Density across crystals of space group Pmm2: search for a target value

Among 10 crystals of space group Pmm2, we look for a density of 6.4 g/cm³, to within 0.1 g/cm³, running PBEsol in VASP 6.6.1 for one candidate after another. Known values of mean atomic mass for the candidates are as follows.

| candidate | mean atomic mass (u) |
|---|---|
| GaAl3N4 | 25.8 |
| Al2SbP | 51.7 |
| Zr2HfTiSi4 | 65.1 |
| TiTa2NbO8 | 52.6 |
| MgCdSeS | 61.9 |
| Si2Ge3SnPbC | 76.5 |
| In3AgSbAsSe2 | 100.9 |
| HfTiSi2 | 70.6 |
| Fe2CoPt | 91.4 |
| TiFeCoNi | 55.3 |

Among crystals of space group Pmm2, earlier results show that a higher mean atomic mass mostly goes with a higher density, and the choice follows this.

For Fe2CoPt, the first candidate, the density is 12.5 g/cm³. Since the result exceeds the target, Al2SbP follows, with a lower mean atomic mass of 51.7 u, and yields 3.5 g/cm³. Drawing a straight line through the last two points suggests a mean atomic mass of roughly 64.5 u, so Zr2HfTiSi4 (65.1 u) is next. It gives 6.4 g/cm³. This crystal is the one sought, matching 6.4 g/cm³. The search ends after three runs.